Which biaxial strain in the (11-20) plane yields the wanted maximum zone-centre phonon frequency without LO shift in Li (hcp)

The goal is the biaxial strain in the (11-20) plane at which Li (hcp) has a maximum zone-centre phonon frequency without LO shift of 300.15 cm⁻¹, to within 2.00 cm⁻¹. Each run uses optB88-vdW in SIESTA 5.4.2. Calculations can be done for 0, +1.2, +2.4 and +3.6 % and for no other setting.

Start at 0 %. This gives 317.55 cm⁻¹. The result is too high, and the first run sat at the edge of the range. So only one direction is left. Running +1.2 % gives 307.70 cm⁻¹. A linear estimate from the last two points gives about +2.1 %. We run the closest available setting, +2.4 %, and get 300.02 cm⁻¹. This is within the tolerance. The search ends.